**Screening crystals that contain zinc for a target volume per atom**

From a set of 11 crystals that contain zinc, a crystal with a volume per atom of 10.95 Å³ is sought, with a tolerance of 0.50 Å³. The volume per atom is computed for one candidate at a time using MACE-MPA-0 in MACE 0.3.16. Each candidate is listed below together with its mean atomic mass, which is already known.

| candidate | structure | mean atomic mass (u) |
|---|---|---|
| Zn4S3O | P3m1 | 46.71 |
| CaMgZnO3 | P3m1 | 29.63 |
| MgZn3CoO5 | Imm2 | 35.94 |
| ZnIn2O4 | I4/mmm | 51.29 |
| Mg2Zn2SeS3 | P3m1 | 44.32 |
| ZnHgSe2 | R3m | 105.98 |
| MgZn3 | P6_3/mmc | 55.11 |
| Zn2SeS | Ima2 | 60.45 |
| Nb3Zn | Pmm2 | 86.02 |
| ZnCO3 | R-3c | 25.08 |
| ZnSnO3 | Ibam | 46.42 |

Previous calculations on crystals that contain zinc show a tendency for the volume per atom to be larger when the mean atomic mass is higher. This tendency informs the choice of the next candidate.

1. The first candidate is Zn2SeS, whose volume per atom comes out as 21.95 Å³.
2. Since the result exceeds the target, the next candidate should have a lower mean atomic mass. ZnCO3, at 25.08 u, is selected and yields 9.87 Å³.
3. Fitting a straight line to the last two points gives a mean atomic mass of roughly 28.24 u for the target. Among the candidates left, CaMgZnO3, with 29.63 u, is closest. Its result is 14.25 Å³.

No candidate remains to be evaluated within the expected interval. The results obtained and the selection rule place the mean atomic mass of the wanted crystal between 25.08 u and 29.63 u, and no untried candidate lies there. The nearest value found was 9.87 Å³, for ZnCO3.